The question was at which pressure the volume per atom of AgPbAs (P4_2/mmc) reaches 24.67 Å³, to within 0.20 Å³. I've tried to answer it with AM05 calculations in VASP 6.6.1. The calculations can only be run at 0, 1.5, 3 and 6 GPa.

A first calculation at 0 GPa came out at 27.65 Å³. So far the value had come out too high. As pressure lowers the volume per atom, the sensible next step was 1.5 GPa, and that run gave 26.70 Å³. Fitting a straight line to the last two runs points to about 4.7 GPa. The run at 6 GPa, as close to that as the settings allow, gave 24.64 Å³. That falls within the tolerance, so no further runs were needed.